What we set out to find was the pressure that brought the density of PbAsO3 (Fm-3m) to 8.96 g/cm³ within 0.02 g/cm³, using PBEsol calculations in VASP 6.6.1. Only the settings 0, 2, 4 and 8 GPa are admissible for the calculations.

The first run, at 4 GPa, gave 9.07 g/cm³. At this point the value was too high. We knew that pressure raises the density, so we moved to 0 GPa, which gave 8.86 g/cm³.

From the last two runs, a linear estimate gave about 1.9 GPa. We could not run exactly there, so we took 2 GPa and got 8.97 g/cm³. That landed within the tolerance, which ended the search.